**Looking through crystals that contain chlorine for a set value of maximum zone-centre phonon frequency without LO shift**

We have 11 crystals that contain chlorine and want the one whose maximum zone-centre phonon frequency without LO shift is 264 cm⁻¹, give or take 10 cm⁻¹. Using PBE in VASP 6.6.1, we compute the maximum zone-centre phonon frequency without LO shift candidate by candidate. The table lists the mean nearest-neighbour distance of each candidate, as known from earlier calculations.

| candidate | structure | mean nearest-neighbour distance (Å) |
|---|---|---|
| Ag3AuCl4 | P-43m | 2.6110 |
| NaTlCl2 | R-3m | 2.9836 |
| Ag4Br3Cl | Pm-3m | 2.8928 |
| Rb2SnCl6 | Fm-3m | 2.7423 |
| CsRbICl | R3m | 3.5458 |
| FePCl | Pmn2_1 | 2.2299 |
| FeCl2 | rutile | 2.4395 |
| LiCuCl2 | R-3m | 2.5724 |
| MgH4Cl2O2 | C2/m | 1.3734 |
| NaLiBrCl | R3m | 2.7433 |
| Hg3S2Cl2 | I2_13 | 2.5871 |

Earlier results for crystals that contain chlorine show that those with a larger mean nearest-neighbour distance mostly have a lower maximum zone-centre phonon frequency without LO shift. We use this to guide the choice. The first candidate, Ag3AuCl4, comes out at 197 cm⁻¹. Since the result is below the target, we pick LiCuCl2, with a smaller mean nearest-neighbour distance of 2.5724 Å. Result: 258 cm⁻¹. Close enough to 264 cm⁻¹. This crystal is the one we were after.